Here the search runs over 10 crystals that contain iodine. The aim is a band gap of 1.387 eV, within 0.100 eV, and each candidate is calculated separately with PBE+D3(BJ) in GPAW 26.7.0. All crystal structures were first relaxed with a different method, namely PBEsol, and then used in these calculations.

The following table lists the known mean atomic mass of every candidate.

```
candidate	structure	mean atomic mass (u)
SrBiIO2	Cmcm	91.10
Na2SnPbI6	P4/mmm	113.33
Cs2GeSnI6	P4/m	121.86
Ag2HgI4	I-4	131.99
Cs2AgSbI6	Fm-3m	125.69
RbPb2I5	I4/mcm	141.80
NaI	rock salt	74.95
LiI	NiAs type	66.92
CsPbI3	cubic perovskite	144.16
SbSI	P2_1/m	93.57
```

For crystals that contain iodine, previous results indicate that the mean atomic mass and the band gap tend to move in opposite directions, those with a higher mean atomic mass mostly having a smaller band gap. We use this to pick candidates.

For Na2SnPbI6, the first candidate, the calculation gives a band gap of 0.528 eV.

Since the value is too low, the next candidate is SbSI, with a lower mean atomic mass of 93.57 u. Its result is 1.377 eV.

The result meets the target of 1.387 eV within the tolerance, and this crystal is the one sought.